Calculations with HSE06 in VASP are run on 11 crystals that contain oxygen, one after the other, until one has a mean nearest-neighbour distance of 2.1220 Å within 0.0300 Å.

The mean atomic mass of each candidate is already known. It is listed below.

```
candidate  structure  mean atomic mass (u)
TiGeO4         I-4m2                  30.7
LiVO3            R-3                  21.2
Ti3SiO8         P3m1                  25.0
Sr3CdO4        Pm-3m                  54.9
Li3TaO4        I-43m                  33.2
GaAsO3           R3m                  38.5
SrO         P6_3/mmc                  51.8
RuPb2BiO6      Fm-3m                  82.0
Ca6SiGeO2      Fm-3m                  37.3
Mg5HgO6        P-6m2                  34.8
Al2O3           R-3c                  20.4
```

For crystals that contain oxygen, a higher mean atomic mass mostly goes with a larger mean nearest-neighbour distance. The choice of candidate follows this.

1. First candidate: LiVO3. Result: 1.7772 Å.
2. To bring the value up, a crystal with a higher mean atomic mass is chosen. This is GaAsO3 (38.5 u), which gives 1.8236 Å.
3. The value is below the target, so we pick a higher mean atomic mass. Sr3CdO4 has 54.9 u and gives 2.5296 Å.
4. Drawing a straight line through the last two results gives a mean atomic mass near 45.4 u. Next is SrO, with 51.8 u. It gives 2.4671 Å.

Result: none found. The search rule and the data collected place the mean atomic mass of the wanted crystal between 38.5 u and 51.8 u. Every candidate not yet tried lies outside this range. The closest value was GaAsO3's, at 1.8236 Å.